**Finding the pressure that gives ZnO (wurtzite) a desired lattice parameter a**

Calculations with PET-MAD-S 1.6 in UPET 0.3.1 are used to determine the pressure at which ZnO (wurtzite) reaches a lattice parameter a of 3.193 Å, allowing a deviation of 0.003 Å. Calculations are available only at 0, 2, 4, 6 and 8 GPa, so the answer can be given only in terms of these settings.

At 0 GPa, the initial run produces 3.233 Å. The present value is too high. Given that pressure usually shortens the lattice parameters, the appropriate step is towards 2 GPa, and the run at that setting returned 3.219 Å.

The last two runs, joined by a straight line, suggest that the target lies at about 5.7 GPa. The next run therefore uses 6 GPa, the nearest setting available, and gives 3.194 Å. No further calculation is required, as this result already lies within the tolerance.

The runs described above are collected in the table below, in the order in which they were carried out.

| pressure (GPa) | a (Å) |
|---|---|
| 0 | 3.233 |
| 2 | 3.219 |
| 6 | 3.194 |